The question is at which biaxial strain in the (010) plane the density of TiNbVMoSi4 (Pmm2) reaches 5.63 g/cm³, within 0.01 g/cm³. I answered it with PBEsol calculations in VASP. We can only run the calculations at -2.4, -1.2, 0, +1.2 and +2.4 %.

Run one, at 0 %: 5.76 g/cm³. The value so far is too high. Since stretching a crystal usually lowers its density, the next run was +1.2 %, which gave 5.69 g/cm³. A straight line through the last two runs reaches the target at about +2.2 %. The nearest available setting is +2.4 %, which gives 5.63 g/cm³. That is within the tolerance of the target, so the search ends here.